Searching crystals of four elements for a wanted formation energy

The target was a formation energy of −1.46 eV/atom, within 0.10 eV/atom. The candidates were 15 crystals of four elements. I calculated one at a time, with PBE in VASP 6.6.1. Here is the mean nearest-neighbour distance of each candidate from earlier calculations.

| candidate | mean nearest-neighbour distance (Å) |
|---|---|
| VInSi2S2 (P4mm) | 2.5481 |
| Sr2ZrHfO6 (Amm2) | 2.1845 |
| TlBiSeS (P4/mmm) | 2.9647 |
| CsRbSiF6 (F-43m) | 2.0461 |
| Nb2Co8CuMo (P-4m2) | 2.4692 |
| NbCrW3N5 (P3m1) | 2.1602 |
| Zn2CdNiO4 (Cm) | 2.0109 |
| ZrHf3C3N (Pmmm) | 2.3110 |
| NbWCN (P3m1) | 2.1937 |
| Zr2Hf2NbN5 (C2/m) | 2.2175 |
| Nb3Mo2C2N3 (Amm2) | 2.2098 |
| CaMnSO (Pmmm) | 2.2544 |
| CaLaInO4 (I4mm) | 2.1368 |
| Zr2GeSnO8 (I-42m) | 1.9653 |
| TaNb5S4O4 (Pm) | 2.2408 |

For crystals of four elements, earlier results show a clear trend. A larger mean nearest-neighbour distance usually means a higher formation energy. So I picked candidates with that in mind.

I started with CaLaInO4, which gave −2.47 eV/atom. That falls short. A crystal with a larger mean nearest-neighbour distance should help, so I ran ZrHf3C3N, whose mean nearest-neighbour distance is 2.3110 Å. It gave −1.23 eV/atom. A straight line through the last two results puts the target at a mean nearest-neighbour distance of about 2.2787 Å. Of those left, CaMnSO comes nearest, at 2.2544 Å. It gave −1.48 eV/atom. This one fits, so I stopped here.